The mean nearest-neighbour distance of SnSiO4 (P312) was to be brought to 1.769 Å, within 0.001 Å, by choosing the biaxial strain in the (0001) plane. Each run used PBEsol in VASP 6.6.1. Runs were possible only at -3, 0, +1.5 and +3 %.

A first calculation at 0 % returned 1.761 Å.

The value so far was too low. Since stretching a crystal usually moves its atoms apart, the next run used +1.5 %, which gave 1.765 Å.

A straight line through the two latest runs gave about +3.0 % for the target, so the next run was at +3 %, the closest available. It gave 1.769 Å.

That met the target of 1.769 Å within the tolerance, which closed the search.